For Si2GeO6 (C222), where does the band gap hit 5.38 eV, to within 0.03 eV, as we vary the biaxial strain in the (100) plane? We find out with r2SCAN in VASP. We're limited here, because the only settings available for a run are 0, +1.2, +2.4 and +3.6 %.

First we try +1.2 %. That gives 5.23 eV.
We're too low, and we need a second point to see the trend, so we run at 0 %. The result is 5.36 eV.
That is close enough, and with two runs made the search is finished.